At which share of S replaced by Te does the lattice parameter b of Cu3SbS4 (I-42m) reach 8.2637 Å within 0.0500 Å? Determined by calculations with PBEsol in VASP. Of all settings, only 0, 25, 50, 75 and 100 % can be used for runs.

First run at 25 % gives 7.7962 Å.

Too low. One run does not show which way to go, so a second run at 75 %: 8.2798 Å.

That matches 8.2637 Å within tolerance, and the search stops here, after two runs.